# Searching over the share of Ge replaced by C for a target shear modulus in Si4Ge5Sn (Cm)

This section shows how the share of Ge replaced by C needed for a shear modulus of 47.2 GPa in Si4Ge5Sn (Cm) can be found by calculation. We accept a deviation of 5.0 GPa and use PET-OMAD-S in UPET. In the present case, a calculation can be run at 20, 60, 80 and 100 % only.

Our starting point is 80 %, which gives 106.5 GPa. The value is above the target, but one run alone does not show which way to move. A second run at 100 % yields 144.1 GPa. A straight line through the last two results reaches the target at about 48 %. The nearest available setting is 60 %, which gives 75.7 GPa. The last step went in the right direction but not far enough, so we go further, to 20 %. This gives 45.2 GPa. Since this value is close enough to the target of 47.2 GPa, the search is complete. It took four runs.